Among 11 crystals of space group P6_3/mmc, I looked for one with a density of 6.6 g/cm³, give or take 0.2 g/cm³. Each candidate was calculated separately with r2SCAN in GPAW 26.7.0.

The mean atomic mass is already known for every candidate:

```
candidate  mean atomic mass (u)
PbSe                      143.1
Sn                        118.7
Na3P                       25.0
BaH2                       46.4
Li2AgP                     38.2
YMgAg                      73.7
Li3P                       12.9
K3P                        37.1
V2AlC                      35.2
CaCuAs                     59.5
Ga3Ge                      70.4
```

Among crystals of space group P6_3/mmc, the earlier data show mean atomic mass and density mostly rising together: a higher mean atomic mass usually means a higher density. The choice of candidates follows that.

1. I started with Li3P, which gives 1.5 g/cm³.
2. Since the result is below the target, I picked a crystal with a higher mean atomic mass, Sn with 118.7 u, and got 5.6 g/cm³.
3. Too low. Moving to a higher mean atomic mass, the next candidate is PbSe (143.1 u), which gives 6.6 g/cm³.

This one meets the target of 6.6 g/cm³, so the search ends here after three runs.